Goal: among 12 crystals of space group R3m, find one with an effective hole mass of 0.252 mₑ within 0.040 mₑ. Each candidate is calculated in turn with LDA using VASP 6.6.1.

The minimum direct gap of each candidate is known from earlier calculations, as listed below.

```
candidate   minimum direct gap (eV)
Sc2AlIn2N5                     1.46
CdPbSe2                        1.52
Zn5Se2S3                       1.45
Si4GeC5                        2.65
Sb2TeSeS                       0.33
Al3In2As5                      0.57
BaSrHf2O6                      3.60
MoS2                           1.83
GaInCdO4                       0.75
Al7AsP6                        2.15
MgHgS2                         0.68
ZrHfNi2Sn2                     0.91
```

The choice is guided by earlier results for crystals of space group R3m: where the minimum direct gap is larger, the effective hole mass is mostly larger too.

Starting with Zn5Se2S3 gives 0.343 mₑ.

Too high. Turning to a smaller minimum direct gap, the next candidate is ZrHfNi2Sn2 (0.91 eV), which gives 0.593 mₑ.

The result for ZrHfNi2Sn2 moved away from the target, against the rule of thumb, so minimum direct gap is not all that counts. The search goes on. Since the result exceeds the target, Sb2TeSeS follows, with a smaller minimum direct gap of 0.33 eV, and yields 0.129 mₑ.

From the last two results, a straight line points to a minimum direct gap near 0.48 eV. Running Al3In2As5, at 0.57 eV, gives 0.140 mₑ.

With the value too low, GaInCdO4 is tried next for its larger minimum direct gap of 0.75 eV. Result: 1.032 mₑ.

With the value too high, MgHgS2 is tried next for its smaller minimum direct gap of 0.68 eV. Result: 0.258 mₑ.

That matches the target of 0.252 mₑ, so this is the crystal the search was looking for. Total: six runs.